This memo tracks a search over 8 crystals of space group C2 that contain nitrogen. Target band gap: 1.02 eV, within 0.07 eV. Runs use r2SCAN in VASP, one crystal at a time. The table lists the mean nearest-neighbour distance for each candidate, from earlier calculations.

```
candidate     mean nearest-neighbour distance (Å)
Si3Sn3N8                                   1.7977
TaNb3N4                                    2.2163
HfTi4RuC2N4                                2.0965
Mg3Zn3Ga4N8                                1.9807
YSc4Al4GaN10                               2.0969
Mg3Zn3Al4N8                                1.9397
Mg3Zn3In4N8                                2.0470
ZrHf5N2                                    2.2324
```

In earlier results for crystals of space group C2 that contain nitrogen, mean nearest-neighbour distance and band gap mostly move in opposite directions. A larger mean nearest-neighbour distance points to a smaller band gap. The next candidate is picked on that basis.

Mg3Zn3In4N8 is calculated first and gives 0.31 eV. Too low. Next is a crystal with a smaller mean nearest-neighbour distance: Mg3Zn3Al4N8, at 1.9397 Å. It gives 2.42 eV. A straight line through the last two results puts the target at a mean nearest-neighbour distance of about 2.0109 Å. Of those left, Mg3Zn3Ga4N8 comes nearest (1.9807 Å). It gives 1.50 eV. Summary after three runs: the wanted crystal should have a mean nearest-neighbour distance from 1.9807 Å to 2.0470 Å. This estimate comes from the results and the search rule. No remaining candidate fits the interval. The best result was 1.50 eV, for Mg3Zn3Ga4N8.